Target ionisation energy of ZnBe3Te2S2 (R3m): search over thickness of a film with (11-20) faces

For ZnBe3Te2S2 (R3m), the thickness of a film with (11-20) faces is varied until the ionisation energy is 5.615 eV within 0.020 eV. All runs use vdW-DF-cx in SIESTA. All calculations used structures relaxed earlier with PBE. Runs are possible only at the following settings: 3.8, 5.8, 7.7 and 9.6 Å.

At 9.6 Å the result is 5.500 eV.
The result of the first run, made at an end of the range, is too low. Only settings on one side are left, and 7.7 Å comes next, giving 5.623 eV.
That is close enough to the target, so the search stops here.